Searching crystals that contain oxygen for a chosen minimum direct gap

The question is which of 13 crystals that contain oxygen has a minimum direct gap of 6.39 eV, within 0.30 eV. The minimum direct gap is calculated for one candidate at a time with DSH in VASP. These calculations start from structures relaxed with HSE06. The following table lists each candidate with its mean atomic mass.

```
candidate         mean atomic mass (u)
In2O3 (R-3c)                        56
Li6PIO5 (F-43m)                     22
Sr2TiO4 (I4/mmm)                    41
HfSiO4 (F-43m)                      45
LaAlCu2O4 (C2/m)                    45
ZnSnO3 (R3c)                        46
LaAlAu2O4 (C2/m)                    78
LaInAu2O4 (C2/m)                    89
ZrPb2O4 (I4/mmm)                    81
Li6PClO5 (F-43m)                    14
Li6PBrO5 (F-43m)                    18
Ba2ZrO4 (I4/mmm)                    61
Ca2ZrO4 (I4/mmm)                    34
```

For crystals that contain oxygen, the mean atomic mass and the minimum direct gap tend to move in opposite directions. A higher mean atomic mass usually means a smaller minimum direct gap. The search uses this pattern.

The calculation for In2O3 comes first. Its minimum direct gap is 3.53 eV. A result that is too low calls for a lower mean atomic mass. The candidate Ca2ZrO4 has 34 u. It yields 6.32 eV. This is the crystal sought. The search stops after two runs.